For KTaO3 (cubic perovskite), the biaxial strain in the plane normal to [111] is varied until the minimum direct gap is within 0.01 eV of 2.68 eV. All runs use PBE in the unnamed plane-wave code. The data set contains runs at -2.5, -2, -1.5, -1, -0.5 and 0 % and at no other settings.

At 0 %, the first calculation yields 2.78 eV. -1 % is run second. The first run used an extreme setting and gave too high a value, which leaves only settings on one side. The value for -1 % is 2.76 eV. Continuing in the same direction, the run at -2 % gives 2.72 eV. A straight line through the last two runs reaches the target at about -3.00 %. The nearest available setting is -2.5 %, which gives 2.69 eV. That lies within the tolerance, so no further runs are made.